This memo tracks a search through 11 crystals of four elements for a Debye temperature of 203.1 K, within 20.0 K. Each candidate is run separately with SevenNet-l3i5+D3(BJ) in SevenNet 0.13.0. For each candidate, the mean nearest-neighbour distance from earlier calculations is listed below.

\begin{tabular}{lr}
\hline
candidate & mean nearest-neighbour distance (Å) \\
\hline
GeSnBi2O7 (Imma) & 2.0552 \\
Mg2CdHg2S5 (I-4m2) & 2.4938 \\
Ba2TiPbO6 (Fm-3m) & 2.1917 \\
InCdAgSe3 (Cc) & 2.6019 \\
Li2Ga2SeS3 (C2) & 2.3231 \\
Zn4SiGeO8 (I-4) & 1.7852 \\
Na2La2Si3O10 (I4/mmm) & 1.8904 \\
MgHgTeSe (R3m) & 2.6585 \\
Ba3HfSn2O9 (P-3m1) & 2.2528 \\
ScAl2InO6 (R3) & 1.9281 \\
Li4Ta3NbO12 (R3) & 1.9443 \\
\hline
\end{tabular}

Within crystals of four elements, the Debye temperature is mostly lower when the mean nearest-neighbour distance is larger, based on earlier results. We lean on that here.

The first candidate is MgHgTeSe, and its Debye temperature comes out at 151.8 K. Since the value is too low, we try Mg2CdHg2S5, which has a smaller mean nearest-neighbour distance of 2.4938 Å. Result: 193.9 K. That matches the target of 203.1 K, and the search ends with this crystal.